# Finding the right band gap among crystals of three elements

Here the search runs over 9 crystals of three elements: the aim is a band gap of 1.7 eV, within 0.2 eV, and each candidate is calculated on its own with TASK in GPAW 26.7.0. The structures used here come from an earlier relaxation with PBE, a different method from the one used for the values.

The candidates and their known values of mean atomic mass are these:

```
candidate          mean atomic mass (u)
ScGaO3 (P6_3/mmc)                  32.5
Li4ClF3 (Pm-3m)                    15.0
Ge4SeS7 (R3m)                      49.5
KLuS2 (R-3m)                       69.5
Zn2SeS (P3m1)                      60.4
Cd2TeS (P-4m2)                     96.1
Mg2SeS (P3m1)                      39.9
GaAlP2 (R3m)                       39.7
MgSiN2 (Pna2_1)                    20.1
```

For crystals of three elements, past results indicate that the mean atomic mass and the band gap tend to move in opposite directions. A higher mean atomic mass therefore points to a smaller band gap, which informs the next choice. The first candidate is KLuS2, with a band gap of 3.7 eV. Since the value is above the target, a crystal with a higher mean atomic mass comes next. Cd2TeS, whose mean atomic mass is 96.1 u, yields 1.7 eV. This is the crystal being sought, so the search ends here.